Take MnFeCo2Ni4 (Pmm2). Which biaxial strain in the (001) plane gives it a density of 8.893 g/cm³, to within 0.020 g/cm³? We'll find out by running MEAM in LAMMPS. The choices are -4.5, -3, -1.5 and 0 %. Those are the only settings we can run.

First run: 0 %. Result: 8.532 g/cm³. The last value was too low. We know stretching a crystal usually lowers its density. That tells us the side to search. -1.5 % is next, and it gives 8.647 g/cm³. Put a straight line through those two points. The target sits at roughly -4.7 %. We run -4.5 %, the nearest setting, and get 8.894 g/cm³. That is inside the tolerance. We end the search after three runs.